We look for the share of Si replaced by Sn that brings the mean nearest-neighbour distance of Si (diamond) to 2.84 Å, with a tolerance of 0.02 Å. The calculations use r2SCAN as implemented in the unnamed plane-wave code. We can run calculations at 0, 37.5, 62.5, 75 and 100 %, and at no other settings.

A first calculation at 0 % yields 2.36 Å.

With the first run already at an end of the range and its value too low, there was just one direction left to go. Moving that way to 62.5 % gave 2.65 Å.

The step helped, though not enough. Continuing to 75 % gives 2.69 Å.

That moved toward the target without reaching it, so the next run goes further, to 100 %, and gives 2.84 Å.

The result falls within the tolerance, which completes the search in four runs.